**Results of the transverse speed of sound search over crystals of space group C2 that contain selenium**

Here is the search for a transverse speed of sound of 1.70 km/s, within 0.03 km/s, among 12 crystals of space group C2 that contain selenium. Each candidate was calculated in turn with SevenNet-0 in SevenNet. I have listed the volume per atom for every candidate below, as known from earlier calculations.

| candidate | volume per atom (Å³) |
|---|---|
| In2Ag2SeS3 | 26.234 |
| ZnCd6Hg3Te8Se2 | 34.491 |
| Zn3Cd6HgTe8Se2 | 32.968 |
| Li2Ga2TeSe3 | 25.645 |
| MgGa2Te2Se2 | 29.264 |
| Li2Ga2SeS3 | 21.363 |
| TiHg4GeSe8 | 28.880 |
| Al2GaAg3Se6 | 25.520 |
| Li2Ga2Se3S | 23.257 |
| In2Ag2Se3S | 28.098 |
| Ga2CuAgTe2Se2 | 26.998 |
| AlGa2Ag3Se6 | 25.651 |

The guide here was a trend from earlier results for crystals of space group C2 that contain selenium, in which a larger volume per atom mostly comes with a lower transverse speed of sound. In2Ag2SeS3 came first and gave 1.53 km/s. With the result too low, Li2Ga2Se3S came next because of its smaller volume per atom (23.257 Å³). It gave 2.06 km/s. A straight line through the last two results puts the target at a volume per atom of about 25.279 Å³. Of the candidates left, Al2GaAg3Se6 comes nearest (25.520 Å³), and it gave 1.70 km/s. This one fits, and the search ended after three runs.